Using LDA in Quantum ESPRESSO, we go through 11 crystals of space group R3m one at a time, looking for a minimum direct gap of 4.345 eV within 0.100 eV. The crystal structures had been relaxed beforehand, using PBEsol. The mean atomic mass is already known for every candidate, as listed below.

| candidate | mean atomic mass (u) |
|---|---|
| Sc4GaN5 | 32.0 |
| InGaZnO4 | 44.8 |
| Al2O3 | 20.4 |
| Y2Sc2GaN5 | 40.7 |
| Al5SbAs4 | 55.6 |
| Rb2SeI3Cl3 | 81.9 |
| NaNbO3 | 32.8 |
| Zn3CdHgS5 | 66.9 |
| Tl3SbS3 | 118.7 |
| Y2ScInN4 | 49.2 |
| NaCNO | 16.3 |

For crystals of space group R3m, earlier results suggest a simple rule: a higher mean atomic mass mostly means a smaller minimum direct gap. We follow it here. Starting with Rb2SeI3Cl3, we get 1.405 eV. Too low, so we move to a lower mean atomic mass and try NaCNO (16.3 u), which gives 4.355 eV. That is within the tolerance, so the search is over.